This page records a search for the biaxial strain in the (0001) plane that brings the minimum direct gap of Ga4Te3S (P3m1) to 0.682 eV (tolerance 0.006 eV), using PBE+D3 in GPAW. The only settings available for runs are -3, -2, -1 and 0 %.

I started at 0 %, which gives 0.555 eV.
Since the starting setting was already an extreme one and the result was too low, I could only move in one direction. The next run, with −2 %, gives 0.601 eV.
I kept going the same way, to −3 %, and got 0.679 eV.
This lies within the tolerance, which ends the search after three runs.